The question here concerns ZrTi2TaSi8 (Pmm2): for what share of Si replaced by Sb is its lattice parameter c equal to 14.0485 Å, within 0.0030 Å? I address it with r2SCAN, as implemented in VASP. The available data are limited to the settings 0, 3.12, 6.25 and 12.5 %.

The first run, at 6.25 %, gives 14.0585 Å. Being above the target, this result calls for a second run to establish the direction. At 3.12 % I obtain 14.0501 Å. The result falls within the tolerance, and two runs were enough to reach it.